**The share of Sb replaced by As at which BSb (zinc blende) reaches a target bulk modulus**

Which share of Sb replaced by As yields a bulk modulus of 113.2 GPa (within 2.0 GPa) for BSb (zinc blende)? We answer with PBEsol calculations in Quantum ESPRESSO 7.5. Only 0, 25, 50, 75 and 100 % are available as settings for the runs.

We begin with 50 %. The result is 119.9 GPa. Since the value is too high and the direction unknown, we add a run at 0 %. It returns 105.8 GPa.

A linear estimate puts the target at about 26 %. The closest available setting is 25 %, which yields 112.2 GPa. That is close enough to the target 113.2 GPa, and the search ends. It takes three runs in total.